## Screening crystals of space group P3m1 that contain oxygen for a target minimum direct gap

Among 8 crystals of space group P3m1 that contain oxygen, one with a minimum direct gap of 1.5 eV (within 0.2 eV) is sought. Candidates are calculated one after the other with HSE06 in the unnamed code. Prior to these calculations, the geometries were relaxed using another method, PBEsol. The mean atomic mass is already known for every candidate and is listed below.

| candidate | mean atomic mass (u) |
|---|---|
| ZrSi3O8 | 25.29 |
| TiSi3O8 | 21.68 |
| HfSi3O8 | 32.56 |
| MgZnCdO3 | 41.68 |
| Zn2CdO3 | 48.53 |
| MgZnO2 | 30.42 |
| MgZn3O4 | 35.56 |
| LaAgSO | 73.71 |

The choice was guided by a trend seen in earlier results for crystals of space group P3m1 that contain oxygen: a higher mean atomic mass mostly comes with a smaller minimum direct gap. A first calculation for MgZnO2 yields 3.4 eV. Too high a value is obtained, so the search moves to a higher mean atomic mass. MgZnCdO3, at 41.68 u, gives 1.3 eV. With the target of 1.5 eV matched within tolerance, the search ends at this crystal after two runs.